### A search among crystals that contain sulfur for a given band gap

Which of 12 crystals that contain sulfur has a band gap of 1.3 eV, within 0.2 eV? To find out, we calculate the band gap for one candidate after another with G0W0@PBEsol in VASP 6.6.1. The crystal structures used here had been relaxed beforehand with PBEsol.

We already have the mean atomic mass for all candidates, and it is listed here.

| candidate | structure | mean atomic mass (u) |
|---|---|---|
| Li2S | antifluorite | 15.31 |
| Ga2SeS2 | Cc | 56.51 |
| KNbS2 | P6_3/mmc | 49.03 |
| TeSO6 | R-3 | 31.96 |
| Mg3CdS4 | P-43m | 39.20 |
| PbS | rock salt | 119.63 |
| HgSO4 | F-43m | 49.44 |
| ScTlSeS | P2/m | 90.09 |
| In2SeS | Pmn2_1 | 85.17 |
| ZnSO4 | F-43m | 26.91 |
| Pb2SeS | R-3m | 131.36 |
| CaHfSO2 | P4/mmm | 56.53 |

For crystals that contain sulfur, earlier results suggest that the mean atomic mass and the band gap mostly move in opposite directions, so those with a higher mean atomic mass tend to have a smaller band gap. This guides the choice.

1. A first calculation for CaHfSO2 gives a band gap of 3.5 eV.
2. The target lies below this value. The next crystal should have a higher mean atomic mass, and ScTlSeS, at 90.09 u, is chosen. Its result is 1.0 eV.
3. The linear estimate from the last two results is a mean atomic mass of about 86.06 u, so we take In2SeS, whose mean atomic mass of 85.17 u is nearest among those left. It gives 1.1 eV.

This is the crystal we were looking for, so the search ends here, after three runs.